Finding the strain along a shortest lattice vector under uniaxial stress that gives VReS4 (single layer) a chosen minimum direct gap

In this example we want to find the strain along a shortest lattice vector under uniaxial stress at which the minimum direct gap of VReS4 (single layer) comes to 1.219 eV, within 0.009 eV. We answer this with calculations using optB88-vdW in CP2K. Only 0, +1.5, +3 and +4.5 % are available as settings for the runs, and any answer must be chosen from among them.

A first run at 0 % gives us 1.331 eV. Since the first run sat at the edge of the available settings and its value was too high, all remaining candidates lie on one side. Of these, +1.5 % comes next, and it gives 1.278 eV. The last two runs define a straight line that crosses the target at around +3.2 %. At +3 %, the closest setting to that, the result is 1.219 eV. That result is close enough to the target, 1.219 eV, and the search ends after three runs.